**Determination of the strain along [11-20] under uniaxial stress that gives CaGa2As2 (R-3m) a specified transverse strain**

To establish the strain along [11-20] under uniaxial stress that gives CaGa2As2 (R-3m) a transverse strain of −0.5 %, within 0.1 %, a series of PBE calculations is run in VASP. Calculations are available only at -2, -1, +1 and +2 %.

The search begins at −1 %, where the result is 0.2 %. The value obtained so far is too high. Since a crystal that is stretched in one direction usually shrinks across it, the next setting is +1 %, which gives −0.2 %.

A straight line through the two most recent results suggests the target near +2.5 %. The closest available setting is at +2 %, and there the value is −0.5 %. With this result inside the tolerance, the search is complete after three runs.